**Going through crystals of space group Fmmm to match a formation energy**

Here we have 10 crystals of space group Fmmm, and we want the one whose formation energy is -1.1016 eV/atom, give or take 0.1000 eV/atom. The formation energy of each candidate gets calculated with SevenNet-0 in SevenNet 0.13.0, one after the other. From earlier calculations we already know the mean nearest-neighbour distance of each candidate:

```
candidate  mean nearest-neighbour distance (Å)
Li2CuAuO2                                1.940
Li2AgAuO2                                2.033
HfSiO4                                   1.733
TaW6                                     2.730
Fe4Ni                                    2.440
Ti3NbMn4                                 2.596
Zr2Mo                                    2.785
TiSiO4                                   1.690
Ta2Mo                                    2.737
ZrSiO4                                   1.744
```

Going by earlier results for crystals of space group Fmmm, those whose mean nearest-neighbour distance is larger mostly have a formation energy that is higher. That steers the next pick.

Our first calculation is for ZrSiO4, which comes to -2.9325 eV/atom. The result lies below the target. The next candidate therefore has a larger mean nearest-neighbour distance, namely Fe4Ni at 2.440 Å, and gives 0.0101 eV/atom. The value is too high. A crystal with a smaller mean nearest-neighbour distance is taken next, Li2AgAuO2 (2.033 Å), and gives -1.0339 eV/atom. So the search is over, since this crystal is the one being looked for.